The biaxial strain in the (001) plane at which ScAl2GaN4 (P-42m) attains a specified minimum direct gap

For ScAl2GaN4 (P-42m), the question is which biaxial strain in the (001) plane yields a minimum direct gap of 3.957 eV, within 0.020 eV. The answer is sought through r2SCAN calculations performed with GPAW 26.7.0. Prior to these calculations, all structures were relaxed using PBEsol. Results can be obtained at 0, +1.2, +2.4 and +3.6 %. Intermediate or additional settings are not available.

A first calculation is made at 0 %, with the result 4.005 eV. An extreme setting was used for the first run, and the resulting value exceeded the target. The remaining settings all lie on one side of it. Of these, +1.2 % came next and gave 3.897 eV. Although the target of 3.957 eV lies between the results for the neighbouring settings 0 % and +1.2 %, neither is within the tolerance. The closest result belongs to 0 %, namely 4.005 eV. By linear interpolation, the target would be reached at approximately +0.5 %.